Using rSCAN in VASP, I calculate the minimum direct gap of 8 crystals of space group R32 one at a time until one gives 2.068 eV within 0.060 eV. Before these calculations, the structures were relaxed with PBEsol.

For all candidates, the mean atomic mass is known in advance:

```
candidate  mean atomic mass (u)
La2ZrPbO6                    67
KBe2BO3F2                    17
ZrAl2PbO6                    45
GaIn3O6                      51
Y2ZrPbO6                     57
ZrPbBi2O6                    81
AlInO3                       38
Sc2ZrPbO6                    48
```

I chose candidates with this in mind: among crystals of space group R32, earlier results show that the minimum direct gap is mostly smaller where the mean atomic mass is higher.

The first candidate is ZrAl2PbO6, with a minimum direct gap of 3.077 eV. The result is too high. I move to a higher mean atomic mass and try GaIn3O6 (51 u), which gives 2.100 eV. With this result, the search is complete. This is the crystal I was after.